Which of 15 crystals that contain cadmium reaches a band gap of 0.675 eV, within 0.080 eV? To answer this, the band gap is computed with r2SCAN in the unnamed plane-wave code for one candidate at a time.

The table below lists the formation energy of each candidate, as known from earlier calculations.

| candidate | structure | formation energy (eV/atom) |
|---|---|---|
| CdCo2O4 | Pmmn | -1.3171 |
| YCdGe | P6_3/mmc | -0.5230 |
| NaCdAgSiS4 | I-4 | -0.8187 |
| In2CdF4 | I4/mmm | -1.9843 |
| Cd4Te3Se | P-4m2 | -0.6066 |
| GaInCdSe4 | I-4 | -0.7445 |
| Zn5Cd2Te6S | R3m | -0.5645 |
| CdAs | rock salt | 0.0599 |
| Zn5Cd2Se7 | R3m | -0.7992 |
| Cd2PCl | R3m | -0.5033 |
| Cd2Pb3Te3Se2 | Cm | -0.4668 |
| CdGeCO | P3m1 | 0.4279 |
| CdGeSe2 | P4/mmm | -0.3950 |
| ZnCd2Se3 | I2_12_12_1 | -0.6625 |
| BeCd2Se3 | P3m1 | -0.7111 |

For crystals that contain cadmium, a higher formation energy has mostly been found together with a smaller band gap in earlier results. The search uses this to decide which candidate to calculate next. The first candidate is GaInCdSe4, whose band gap comes out as 1.661 eV. This is too high, so the next candidate should have a higher formation energy. The choice is CdAs, whose formation energy is 0.0599 eV/atom, and it gives 0.000 eV. A linear estimate based on the last two results points to a formation energy of about -0.2670 eV/atom, so CdGeSe2, whose formation energy of -0.3950 eV/atom is nearest among those left, is calculated next. It gives 0.000 eV. This is too low, so the next candidate should have a lower formation energy. The choice is BeCd2Se3, whose formation energy is -0.7111 eV/atom, and it gives 1.402 eV. Following a straight line through the previous two results, the target should lie at a formation energy near -0.5472 eV/atom. Of the crystals not yet calculated, Zn5Cd2Te6S (-0.5645 eV/atom) is closest, giving 0.667 eV. This crystal is therefore the one the search was looking for, and the search ends after five runs.